### Search over biaxial strain in the (100) plane for a chosen mean nearest-neighbour distance of K4AgAuBi2 (C2/m)

The mean nearest-neighbour distance of K4AgAuBi2 (C2/m) was to be brought to 3.163 Å, within 0.001 Å, by choosing the biaxial strain in the (100) plane. Each run used PBEsol in VASP 6.6.1. Runs were possible only at -1, -0.5, 0, +0.5 and +1 %.

The search started at 0 %, which gave 3.171 Å.

The value so far was too high. Since stretching a crystal usually moves its atoms apart, the next run used −0.5 %, which gave 3.163 Å.

The tolerance was met at this point, and the search for 3.163 Å was complete.